This section seeks, among 11 crystals that contain tin, a crystal whose Young's modulus equals 310 GPa to within 10 GPa, with each candidate calculated in turn using PET-OMat-S+D3(BJ) as implemented in UPET. As a starting point, the table below collects the mean nearest-neighbour distance of each candidate, as obtained in earlier calculations.

```json
[
  {"candidate": "Ge3Sn3N8", "structure": "Imm2", "mean nearest-neighbour distance (Å)": 2.00},
  {"candidate": "PtSnSe2S2", "structure": "C2/m", "mean nearest-neighbour distance (Å)": 2.49},
  {"candidate": "Cd2GeSnP4", "structure": "Aem2", "mean nearest-neighbour distance (Å)": 2.39},
  {"candidate": "MgSn2I3Br3", "structure": "P-31m", "mean nearest-neighbour distance (Å)": 2.86},
  {"candidate": "Cs2SnPbBr6", "structure": "P4/m", "mean nearest-neighbour distance (Å)": 3.10},
  {"candidate": "TiSn2Se5S", "structure": "P3m1", "mean nearest-neighbour distance (Å)": 2.64},
  {"candidate": "Mg2GeSnN4", "structure": "Pc", "mean nearest-neighbour distance (Å)": 1.97},
  {"candidate": "SnSO", "structure": "P2_13", "mean nearest-neighbour distance (Å)": 2.31},
  {"candidate": "Rb2SnBr6", "structure": "Fm-3m", "mean nearest-neighbour distance (Å)": 2.89},
  {"candidate": "Sn3Se4S2", "structure": "Cm", "mean nearest-neighbour distance (Å)": 2.66},
  {"candidate": "TiSi8SnC10", "structure": "R3m", "mean nearest-neighbour distance (Å)": 1.90}
]
```

Previous results for crystals that contain tin suggest an opposing trend: where the mean nearest-neighbour distance is larger, the Young's modulus is mostly lower, and the search draws on this. The search opens with Mg2GeSnN4, for which the Young's modulus comes to 176 GPa. The result is too low, so a candidate with a smaller mean nearest-neighbour distance is needed, and TiSi8SnC10, at 1.90 Å, gives 317 GPa. This crystal thus meets the target of 310 GPa, which concludes the search.